For Ba2HfTiO6 (Amm2), the biaxial strain in the (001) plane is varied until the density reaches 7.29 g/cm³, within 0.02 g/cm³. Each value comes from MACE-MPA-0+D3(BJ) in MACE. Runs are restricted to -2, -1, 0, +1 and +2 %, and no other settings can be requested.

We start at 0 % and obtain 7.09 g/cm³.

The value so far is too low. Since stretching a crystal usually lowers its density, the next setting is -1 %, which gives 7.19 g/cm³.

A straight line through the last two runs reaches the target at about -2.0 %. The nearest available setting is -2 %, which gives 7.29 g/cm³.

That is close enough to the target of 7.29 g/cm³, and no further runs are needed.